## Choosing the biaxial strain in the (0001) plane for a target effective hole mass in MoSe2 (P6_3/mmc)

We want to know at what biaxial strain in the (0001) plane the effective hole mass of MoSe2 (P6_3/mmc) comes to 0.879 mₑ, give or take 0.004 mₑ. To find out, we run MS2 in GPAW 26.7.0. The crystal structures had been relaxed with PBE+D3(BJ) before these calculations. Calculations are limited to this set: 0, +0.5, +1 and +1.5 %.

We start at +1.5 % and get 0.821 mₑ.

The first run used the setting at one end of the range, and its result was too low. That leaves only the settings on one side, so the next run uses +1 %, which gives 0.848 mₑ.

From the last two runs, a linear estimate puts the target at roughly +0.43 %. We run at +0.5 %, as close as we can get, and obtain 0.879 mₑ.

This is within the tolerance of the target, so the search stops here.